The shear strain between [001] and [110] at which GaP (zinc blende) reaches a target mean nearest-neighbour distance

I looked for the shear strain between [001] and [110] at which the mean nearest-neighbour distance of GaP (zinc blende) reaches 2.3421 Å, within 0.0010 Å, by calculating it with r2SCAN in the unnamed code. Only 0, +1.5, +3 and +4.5 % can be used as settings.

A first run at 0 % results in 2.3605 Å. First run: an extreme setting, and the value is too high. There is nothing further out in that direction, so the search moves the other way. +3 % gives 2.3454 Å.

Since the last step did not go far enough, I moved on to +4.5 % and obtained 2.3382 Å. The neighbouring settings +3 % and +4.5 % give results on either side of the target of 2.3421 Å, and no setting between them is available. Neither result lies within the tolerance. The closest is +3 %, with 2.3454 Å, and a straight line through both results meets the target near +3.7 %.

For reference, all of these runs are collected in the following table in the order I made them.

<table>
<tr><th>strain (%)</th><th>mean nearest-neighbour distance (Å)</th></tr>
<tr><td>0</td><td>2.3605</td></tr>
<tr><td>3</td><td>2.3454</td></tr>
<tr><td>4.5</td><td>2.3382</td></tr>
</table>